Adjusting the lattice parameter b of HfNbN2 (Imma) by pressure

For HfNbN2 (Imma), the task is to locate the pressure that gives a lattice parameter b of 8.938 Å, with a tolerance of 0.005 Å. The runs are done with PET-OMat-S in UPET 0.3.1. It is worth keeping in mind that the runs are limited to a fixed set of settings, namely 0, 2.5, 5 and 10 GPa.

At 0 GPa, the starting point, the result is 8.994 Å.

Our current result is too high. We know from physics that pressure usually shortens the lattice parameters. This points to 2.5 GPa as the next setting, and the calculation gives 8.967 Å.

A linear estimate based on the last two runs places the target at roughly 5.2 GPa. At 5 GPa, the closest setting we can use, the result is 8.941 Å.

This agrees with the target within the tolerance, which concludes the search.